Runs with PBEsol in VASP are used to find the biaxial strain in the (001) plane at which Rb2MgZnF6 (P4/mmm) has a mean nearest-neighbour distance of 2.2099 Å, to within 0.0008 Å. Calculations are available only at the following settings: -0.75, 0, +0.75 and +1.5 %.

The search begins at +0.75 %, which gives 2.2073 Å. Because stretching a crystal usually moves its atoms apart, a value that is too low points the search towards +1.5 %, where the result is 2.2098 Å. That is close enough to 2.2099 Å, and no further runs are made. In total two runs were needed.